At what pressure does the density of Al9Ru2 (P2_1/c) reach 4.191 g/cm³, within 0.010 g/cm³? This is determined by calculations with PET-OMat-S in UPET. Runs can be carried out at the following settings only: 0, 1.5, 3 and 6 GPa.

A first run is made at 0 GPa. It gives 4.075 g/cm³. The value obtained is too low. Physically, pressure raises the density. The search accordingly proceeds to 3 GPa, with a result of 4.197 g/cm³.

This value meets the tolerance, and no further runs are needed. An interpolation between the runs places the exact target of 4.191 g/cm³ at about 2.85 GPa.